To find a band gap of 0.6 eV within 0.1 eV among 11 crystals of space group R3, candidates are calculated one at a time with PBE in CP2K. The structures had been relaxed with PBEsol before these calculations.

Each candidate's mean atomic mass, already known, is listed in the table.

\begin{tabular}{lr}
\hline
candidate & mean atomic mass (u) \\
\hline
Co3PtSi4 & 60.5 \\
La2TiBiO6 & 63.1 \\
GaAuSn2O6 & 60.0 \\
YAl3O6 & 26.6 \\
Sn3TeSe3S2 & 87.2 \\
GaCuSn2O6 & 46.7 \\
GaAgSn2O6 & 51.1 \\
Li7VO6 & 14.0 \\
Li2WSnSe6 & 79.0 \\
MgZn5S6 & 45.3 \\
ZnCdGeSnO6 & 46.5 \\
\hline
\end{tabular}

The choice uses the trend found earlier for crystals of space group R3: a higher mean atomic mass mostly comes with a smaller band gap.

For the first candidate, MgZn5S6, the band gap is 2.4 eV. The value exceeds the target, so La2TiBiO6, with a higher mean atomic mass of 63.1 u, comes next and gives 0.6 eV. This result is within tolerance of the target, so this is the crystal sought.